The goal is a crystal with a Debye temperature of 374.58 K. A deviation of up to 20.00 K is accepted. There are 14 crystals that contain carbon to choose from. We calculate them one by one with GFN1-xTB in tblite.

The following table lists the volume per atom of the candidates. All values come from earlier calculations.

| candidate | structure | volume per atom (Å³) |
|---|---|---|
| Si4SnC5 | Imm2 | 11.608 |
| Si4PbC5 | R3m | 12.322 |
| TiSi3C4 | P3m1 | 11.322 |
| Si3Ge3SnC | Cm | 20.309 |
| Si4PbC5 | I-4 | 12.148 |
| Si3C5 | P-43m | 9.653 |
| Ti5C2N3 | C2/m | 9.470 |
| SiC | I2_12_12_1 | 11.560 |
| Si7PbC8 | F-43m | 11.862 |
| NbSi5C6 | P3m1 | 11.707 |
| HfSi4C5 | Cm | 12.172 |
| Si5GeSnC3 | Cm | 15.558 |
| Si3Ge3SnC | R3m | 20.332 |
| Ti4CN3 | Pm-3m | 9.373 |

Earlier results for crystals that contain carbon show that those with a larger volume per atom mostly have a lower Debye temperature. This guides the choice of candidate. The first candidate is HfSi4C5. Its Debye temperature comes out at 614.56 K. The result is too high. We turn to a larger volume per atom and choose Si5GeSnC3 (15.558 Å³). It yields 485.36 K. The value exceeds the target. A larger volume per atom is called for. Si3Ge3SnC (Cm) has 20.309 Å³ and gives 369.63 K. The crystal matches the target within the tolerance. The search ends.